At which biaxial strain in the (001) plane does Au (fcc) have a mean nearest-neighbour distance of 2.9179 Å, within 0.0030 Å? We answer this question with r2SCAN calculations in VASP 6.6.1. For this question, the available settings are -2.25, -1.5, -0.75 and 0 %, and we cannot compute any values in between.

We start at -0.75 % and obtain 2.8960 Å.

So far the result is too low. We know that stretching a crystal usually moves its atoms apart. This points to 0 %, which yields 2.9179 Å.

This meets the target of 2.9179 Å within the tolerance, and the search finishes after two runs.